**Pressure and the elastic constant C44 of NbAs (I4_1md)**

We search for the pressure that brings the elastic constant C44 of NbAs (I4_1md) to 83.3 GPa within 0.9 GPa, using PET-OMAD-S in UPET 0.3.1. The available runs cover 0, 2.5, 5 and 10 GPa and no settings in between.

At 0 GPa, the first run yields 76.7 GPa. Because the first run sits at an end of the range and falls short, the search continues on the one remaining side. Setting 2.5 GPa follows and yields 78.7 GPa.

A straight line through the last two runs reaches the target at about 8.2 GPa. The nearest available setting is 10 GPa, which gives 85.2 GPa. With the target bracketed by 2.5 GPa and 10 GPa, the next setting is 5 GPa. It returns 80.8 GPa. This search ends without a qualifying setting. The neighbouring settings 5 GPa and 10 GPa bracket the target of 83.3 GPa, and neither falls within the tolerance. The closest result belongs to 10 GPa, at 85.2 GPa. Linear interpolation between the two results gives about 7.8 GPa for the target.

All runs described so far appear in the table below in the order they were made.

```
pressure (GPa)  C44 (GPa)
0                    76.7
2.5                  78.7
10                   85.2
5                    80.8
```